The goal is to find the strain along [001] under uniaxial stress at which the volume per atom of LiFeP2O7 (P2_1) comes to 12.21 Å³, give or take 0.01 Å³. The tool for this is SevenNet-l3i5, run in SevenNet 0.13.0. The calculations could be run only at -3, -2, -1 and 0 %.

The search begins at 0 %, which gives 12.23 Å³. The result is too high. Basic physics says that stretching a crystal usually gives it more volume. This makes -1 % the sensible next setting. It returns 12.20 Å³. The value falls within the tolerance. With two runs, the search is complete.